Our question is simple to state: what pressure brings the minimum direct gap of TaAlO4 (P-4m2) to 3.23 eV, to within 0.01 eV? Calculations with PBE in CP2K will tell us. Runs are available at 0, 4, 8, 12 and 16 GPa and at no other settings.

Our starting point is 0 GPa, which gives 3.06 eV. The value from the first run, made at the end of the range, is too low. The remaining settings all lie on one side, so 8 GPa comes next. It yields 3.15 eV. Drawing a straight line through the last two results, we expect the target near 15.1 GPa. We run at 16 GPa, the closest setting we can use, and get 3.23 eV. That is within the tolerance, and no further runs are needed.